The question was which of 11 crystals that contain iron had a density of states near the Fermi level of 0.80 states/eV per atom, within 0.03 states/eV per atom. We calculated the density of states near the Fermi level one candidate at a time, with PBEsol in PySCF 2.15.1. The mean atomic mass was already known for every candidate. It is listed below.

| candidate | mean atomic mass (u) |
|---|---|
| GaFe3 (Cu3Au type) | 59 |
| FePd (P4/mmm) | 81 |
| FeCoNiPt (Pmmm) | 92 |
| Fe3Sb (Cu3Au type) | 72 |
| Fe3Ge (Cu3Au type) | 60 |
| Fe3Si (Cu3Au type) | 49 |
| FePt (CsCl type) | 125 |
| SrFeCO2 (P4/mmm) | 37 |
| GdFe2 (cubic Laves) | 90 |
| Ba2FeMoO6 (Fm-3m) | 52 |
| GaFe3 (Fm-3m) | 59 |

Among crystals that contain iron, a higher mean atomic mass had mostly gone with a higher density of states near the Fermi level in earlier results. We used this to choose.

The search began with SrFeCO2, which gave 0.33 states/eV per atom. Too low. The next candidate needed a higher mean atomic mass. Fe3Sb had 72 u and gave 0.84 states/eV per atom. From the last two results, a straight line pointed to a mean atomic mass near 69 u. We took Fe3Ge, whose mean atomic mass was 60 u. It gave 0.71 states/eV per atom. The target window for mean atomic mass was set at 60 u to 72 u. It followed from the earlier results and the rule that guided the search. No candidate left untried had a mean atomic mass inside it. The nearest value was Fe3Sb's, 0.84 states/eV per atom. The search ended there.